Adjustment of biaxial strain in the (0001) plane to reach a set density for HfTi6C2N5 (R3m)

For HfTi6C2N5 (R3m), the biaxial strain in the (0001) plane giving a density of 6.787 g/cm³, to within 0.020 g/cm³, was sought through a series of calculations with PBEsol in VASP 6.6.1. Calculations could be carried out only at -3.6, -2.4, -1.2 and 0 %.

At -3.6 %, the starting point, the result was 7.121 g/cm³. The value so far was too high. Since stretching a crystal usually lowers its density, the next run used -1.2 %, which gave 6.893 g/cm³.

The straight line through the two most recent results crossed the target near -0.1 %. At 0 %, the nearest available setting, the result was 6.783 g/cm³. With this value inside the tolerance, the search was complete after three runs.